The task is to find, among 10 crystals that contain niobium, a crystal with a formation energy of -0.23 eV/atom, to within 0.05 eV/atom. Each candidate is calculated separately with PBEsol in the unnamed code.

The volume per atom of each candidate has been calculated before. These results are collected below.

```
candidate           volume per atom (Å³)
NbMnSi2 (P2_1)                     13.61
NbIn (I4_1/amd)                    19.11
Nb2N3 (P-3m1)                      10.27
ZrHfNb2N4 (I-4m2)                  11.04
NbPtMo2 (P4_2/mmc)                 15.75
Zr2Nb3SiCN3 (Cm)                   12.82
Ta2NbVSe16 (I422)                  21.66
NbAlWC (P6_3mc)                    13.65
LiNbO3 (R-3)                       11.05
NbVBC (R3m)                        10.33
```

We can make use of earlier results for crystals that contain niobium. In those, the volume per atom and the formation energy mostly rise together, so a larger volume per atom points to a higher formation energy.

1. We start the search with Nb2N3 and obtain -0.96 eV/atom.
2. Too low. To bring the value up, we move to a larger volume per atom. The next candidate is NbAlWC with 13.65 Å³, and it gives -0.33 eV/atom.
3. We are below the target, so the next crystal should have a larger volume per atom. NbPtMo2 fits, with 15.75 Å³, and gives -0.22 eV/atom.

This crystal meets the target of -0.23 eV/atom. The search took three runs.